### Matching a wanted elastic constant C12 within crystals that contain thallium

Using UPET with PET-OMat-S, we calculate the elastic constant C12 of 10 crystals that contain thallium one by one until one comes to 67 GPa, within 2 GPa.

Known values of the formation energy, from earlier calculations, are as follows:

```
candidate  structure  formation energy (eV/atom)
Hf4Tl3        P6/mmm                       0.197
Tl5AgSe3       P-62m                      -0.241
Mg2AlTl        F-43m                       0.116
MgZrTlAg       F-43m                      -0.042
Lu3TlC         Pm-3m                      -0.553
ScTl3C3     P6_3/mmc                       1.049
GaTlAs2       P4/mmm                       0.255
GaTlSeS       P4/mmm                      -0.236
Cr4GaTlC2      P-6m2                       0.015
TlBiTe2         R-3m                      -0.308
```

In earlier results for crystals that contain thallium, the formation energy and the elastic constant C12 mostly rose together, with a higher formation energy matching a higher elastic constant C12. This informs which candidate comes next.

The first result, for Cr4GaTlC2, is 73 GPa. To bring the value down, the next candidate has a lower formation energy. This is MgZrTlAg at -0.042 eV/atom, giving 68 GPa. That meets the target of 67 GPa within the tolerance. The search ends here, after two runs.